**Selection of a crystal from crystals that contain zinc for a set formation energy**

Among 13 crystals that contain zinc, a crystal with a formation energy of 0.138 eV/atom, to within 0.030 eV/atom, was sought. Candidates were calculated one after another with r2SCAN, using VASP.

The table below gives the mean nearest-neighbour distance of every candidate, as known from previous calculations.

| candidate | mean nearest-neighbour distance (Å) |
|---|---|
| ZnGa2S4 (I-4) | 2.29 |
| Rb4ZnAsP (R3m) | 2.95 |
| CaZnC2O6 (R-3) | 1.48 |
| Zn4Cd4Te5Se3 (Pm) | 2.59 |
| MgZn2Se2S (Imm2) | 2.43 |
| CaZn2N2 (P-3m1) | 2.17 |
| ZnCd2Hg3Te6 (P1) | 2.76 |
| Zn4SeS3 (Pm) | 2.34 |
| ZnInAsTe (R3m) | 2.54 |
| ZnIn2Te2Se2 (Fmm2) | 2.57 |
| Zn2Cd2Te2SeS (Pmm2) | 2.53 |
| LaZn2 (Imma) | 2.79 |
| KZn2 (cubic Laves) | 3.09 |

Earlier work on crystals that contain zinc had shown a general tendency for a larger mean nearest-neighbour distance to accompany a higher formation energy, and the search followed this tendency.

1. Rb4ZnAsP was calculated first, and its formation energy was found to be −0.533 eV/atom.
2. Being too low, the result led to the choice of KZn2, a crystal with a larger mean nearest-neighbour distance of 3.09 Å, which yielded 0.157 eV/atom.

This crystal satisfied the requirement of 0.138 eV/atom, and the search closed after two runs.